Using UPET 0.3.1 with PET-MAD-S 1.6+D3(BJ), I determine at which share of I replaced by Cl the formation energy of Bi2I5Br (single layer) is −0.89 eV/atom, to within 0.02 eV/atom. The protocol allows runs at 0, 40, 60, 80 and 100 % and at no other settings.

Run 1 is at 100 %. It gives −1.12 eV/atom. I began at the extreme setting of the range. That result fell short of the target, which leaves only the settings on one side. With 80 % I get −1.05 eV/atom. The linear estimate from the last two runs is about 34 %. The closest setting is 40 %. It gives −0.90 eV/atom. This is within the tolerance, so I stop here.